This search covers 10 crystals of space group P4/mmm, and the aim is a mean nearest-neighbour distance of 2.47 Å within 0.03 Å. Candidates are calculated one by one with MS2 in GPAW.

Each candidate's mean atomic mass, known beforehand, appears in the table below.

| candidate | mean atomic mass (u) |
|---|---|
| VIr | 121.58 |
| LiGa6Pd | 66.46 |
| Li4SO | 12.64 |
| CaSnSe2 | 79.18 |
| GaAlN2 | 31.18 |
| SnPbTeSe | 133.12 |
| NbCo2Ir | 100.75 |
| MgZnSe2 | 61.91 |
| NiCu | 61.12 |
| CoPt | 127.01 |

Earlier results for crystals of space group P4/mmm show that those with a higher mean atomic mass mostly have a larger mean nearest-neighbour distance, and this guides the choice.

A first calculation, for GaAlN2, yields a mean nearest-neighbour distance of 2.08 Å. Since the result is below the target, the next candidate has a higher mean atomic mass. The choice is CaSnSe2 (79.18 u), which gives 2.98 Å. According to a straight line through the last two points, a mean atomic mass of about 51.98 u should meet the target. The closest remaining choice, NiCu at 61.12 u, gives 2.46 Å. Its value matches the target of 2.47 Å within the tolerance, so the search ends here.